Using PBE in CP2K 2026.2, I searched for the share of P replaced by As at which CsZnBP2O8 (P-1) has a band gap of 3.98 eV, to within 0.04 eV. The geometries come from an earlier relaxation with LDA. The available runs cover 0, 25, 50, 75 and 100 % and nothing in between.

I start at 75 % and get 3.89 eV.

Since the result is too low and one point gives no direction, I add a run at 100 %. It gives 3.69 eV.

That moved away from the target. I switch to 50 %, on the other side, and get 4.11 eV.

No available setting hits the target of 3.98 eV within the tolerance. It lies between the results of 50 % and 75 %, which are next to each other. Of these two, 75 % comes closest, giving 3.89 eV. By a straight line between them, the target would be reached at about 65 %.